AuPd2 (Cmcm): setting the lattice parameter a by varying the pressure

The question is at which pressure the lattice parameter a of AuPd2 (Cmcm) reaches 3.938 Å, within 0.003 Å. This is answered by calculations with PET-OMat-S in UPET 0.3.1. Only a fixed set of settings can be used for the runs, namely 0, 2, 4 and 8 GPa.

At 0 GPa, a value of 3.994 Å is obtained. The value so far is too high. Since pressure usually shortens the lattice parameters, the next run uses 2 GPa, which gives 3.979 Å. From a straight line through the two most recent results, the target should be met near 7.5 GPa. The run was made at 8 GPa, the nearest possible setting, giving 3.938 Å. With this, the tolerance is satisfied and the search was stopped.